Calculations with PBEsol in Quantum ESPRESSO were run on 17 crystals that contain fluorine, one at a time, to find one whose density of states near the Fermi level reached 0.91 states/eV per atom within 0.04 states/eV per atom. Earlier calculations had given the mean nearest-neighbour distance for every candidate. These values are listed below.

\begin{tabular}{lr}
\hline
candidate & mean nearest-neighbour distance (Å) \\
\hline
MgCuNF (P3m1) & 1.8680 \\
Cu3NF3 (Pm-3m) & 2.0757 \\
Ca2Fe2S2OF2 (I4/mmm) & 2.2312 \\
LiNbF3 (P6\_3/mmc) & 1.8701 \\
LiTaF3 (P6\_3/mmc) & 1.8723 \\
Rb2InCuF6 (Fm-3m) & 2.2955 \\
Rb2MnAgF6 (Fm-3m) & 2.2008 \\
Ag2F (CdI2 type) & 2.4541 \\
Sr2Ti2P2OF2 (I4/mmm) & 2.3252 \\
CoF3 (ReO3 type) & 1.8814 \\
Nb2F (Fmmm) & 2.0734 \\
Cu2PF (P-4m2) & 2.1610 \\
Ti2INF2 (Pmmm) & 2.1319 \\
Mg2FeF6 (Fm-3m) & 2.0816 \\
VTlAgF6 (F-43m) & 2.0367 \\
CsMoF3 (cubic perovskite) & 2.4053 \\
ScZn2Te3F (P-6m2) & 2.6422 \\
\hline
\end{tabular}

Guide for the choice: in earlier results for crystals that contain fluorine, those with a larger mean nearest-neighbour distance mostly had a lower density of states near the Fermi level.

Started with MgCuNF, which gave 1.18 states/eV per atom. Since the value was too high, the next candidate needed a larger mean nearest-neighbour distance. VTlAgF6, at 2.0367 Å, was run and gave 0.91 states/eV per atom. Its result lay within the tolerance, so this was the crystal looked for. The search ended after two runs.